Among 9 crystals that contain sodium, one with a longitudinal speed of sound of 5.527 km/s, to within 0.200 km/s, is sought. Each candidate is calculated in turn with PBEsol in Quantum ESPRESSO.

The following values of volume per atom come from earlier calculations on the candidates.

```
candidate	structure	volume per atom (Å³)
NaLi2Co3O6	C2/m	8.45
NaF	rock salt	12.53
Na4H3I	Pm-3m	22.28
NaYSe2	R-3m	24.93
Na3CaBiSe4	P-43m	31.27
Na8SO3	Pm-3m	16.32
NaPN2	I-42d	10.86
Na3LiCl4	Pm-3m	20.82
NaAuSe	P6_3/mmc	22.60
```

Among crystals that contain sodium, a larger volume per atom has mostly gone with a lower longitudinal speed of sound in earlier results. The search uses this to pick the next candidate. A first calculation for NaPN2 yields 8.885 km/s. This is too high, so a crystal with a larger volume per atom is next: NaAuSe, at 22.60 Å³. It gives 2.789 km/s. A linear estimate from the last two results gives a volume per atom of about 17.33 Å³. Of the remaining candidates, Na8SO3 (16.32 Å³) is closest. It yields 5.666 km/s. This crystal meets the target of 5.527 km/s, so the search stops here.